Which strain along [010] under uniaxial stress gives Ta3VN4O4 (Cm) a density of 7.404 g/cm³ within 0.010 g/cm³? Runs with SevenNet-l3i5+D3(BJ) in SevenNet 0.13.0 answer this. Runs are possible only at -3, -1.5, 0, +1.5 and +3 %.

The first run, at 0 %, gives 7.450 g/cm³. +1.5 % comes next, because the value is too high and stretching a crystal usually lowers its density. It yields 7.399 g/cm³. The search is complete after two runs, as this result lies within tolerance.